Searching among crystals that contain silicon for a crystal with a chosen minimum direct gap

This search looks among 10 crystals that contain silicon for a minimum direct gap of 5.35 eV within 0.10 eV. Each candidate is calculated in turn with LDA in VASP. Relaxation of the structures had been done with PBEsol before this step.

Known values of mean atomic mass for the candidates are collected below.

| candidate | mean atomic mass (u) |
|---|---|
| SiO2 (C222_1) | 20.0 |
| Si3GeSeN4O (P1) | 30.8 |
| SiGe5N8 (Pm) | 35.9 |
| ZrSiO4 (I4_1/a) | 30.6 |
| YScSi2O7 (C2) | 27.5 |
| TiSi2Ge3N8 (Pm) | 31.0 |
| Si2Ge3Sn (Imm2) | 65.5 |
| ScAlSi2O7 (C2) | 21.8 |
| LaYSi2O7 (C2) | 36.0 |
| Si2SnO6 (C2) | 30.1 |

For crystals that contain silicon, earlier results indicate that minimum direct gap mostly falls where mean atomic mass is higher. The search uses this to pick candidates.

1. The first candidate is Si2SnO6, with a minimum direct gap of 3.43 eV.
2. Since the result is too low, SiO2 is chosen next for its lower mean atomic mass of 20.0 u, and it gives 5.35 eV.

That matches 5.35 eV closely enough, so the search stops after two runs.